Which of the crystals that contain zinc has the wanted effective electron mass

Question: which of 13 crystals that contain zinc has an effective electron mass of 0.349 mₑ, within 0.020 mₑ? Method: vdW-DF-cx in SIESTA, one candidate per run. Before these calculations, each structure had been relaxed with PBE. Below is the band gap for every candidate. These values were calculated earlier.

```
candidate       structure  band gap (eV)
ZnGaTlO4              R3m          0.338
Ba3Nb2ZnO9          P-3m1          2.796
MgZn5O6                R3          1.217
ZnSiN2                R3m          0.683
MgZnSn2O6              R3          1.794
MgZn4CdO6              Cm          0.883
Ba3Mg2ZnB3O9F3         R3          4.056
MgZnO2                 Pm          1.792
Ba3MgZn2B3O9F3         R3          3.897
Mg4ZnO5              R-3m          3.330
Mg2Zn2Te3Se           R3m          1.415
Zn2CdHgS4            P3m1          0.720
CaZnSn2O6              R3          1.861
```

The choice is guided by earlier results for crystals that contain zinc. In these, a larger band gap mostly comes with a larger effective electron mass.

The search starts with ZnSiN2. The result is 0.211 mₑ. This is too low. A crystal with a larger band gap is next: MgZn5O6, with 1.217 eV. It gives 0.188 mₑ. MgZn5O6 did not behave as the rule of thumb expects. Its result went further from the target. So the band gap alone does not decide. Since the result falls short of the target, the next candidate should have a larger band gap. CaZnSn2O6, at 1.861 eV, is selected and yields 0.243 mₑ. The last two points, joined by a straight line, reach the target near a band gap of 3.102 eV. Mg4ZnO5 is the nearest candidate left (3.330 eV). It gives 0.350 mₑ. Mg4ZnO5 meets the target with 0.350 mₑ.